Using WC in FLEUR, candidates from 10 crystals that contain hafnium are calculated one after another until one has a maximum atomic spin moment of 2.279 μB, within 0.060 μB. The geometries come from an earlier relaxation with PBE.

The density of states near the Fermi level of each candidate, known from earlier calculations:

```
candidate          DOS within 0.2 eV of the Fermi level (states/eV per atom)
Hf2TiMo (Heusler)                                                        1.7
HfV (CsCl type)                                                          1.5
HfTiCr2N4 (P2/m)                                                         0.3
HfCrCN (P4/mmm)                                                          0.5
ZrHfCr2N4 (P2/m)                                                         0.2
ScHf2V (Pmm2)                                                            1.1
HfCr2AlN4 (P2/m)                                                         0.2
ZrHfCr2N4 (Cmmm)                                                         0.4
Zr2HfVN4 (P4mm)                                                          0.5
Hf3VCN3 (Amm2)                                                           0.4
```

Guide for crystals that contain hafnium, from earlier results: a higher density of states near the Fermi level mostly comes with a smaller maximum atomic spin moment.

First: ZrHfCr2N4 (Cmmm), with a maximum atomic spin moment of 2.637 μB.

Too high. Next comes HfCrCN, with a higher density of states near the Fermi level of 0.5 states/eV per atom, giving 2.237 μB.

This is the crystal the search was for, and no further candidate is checked.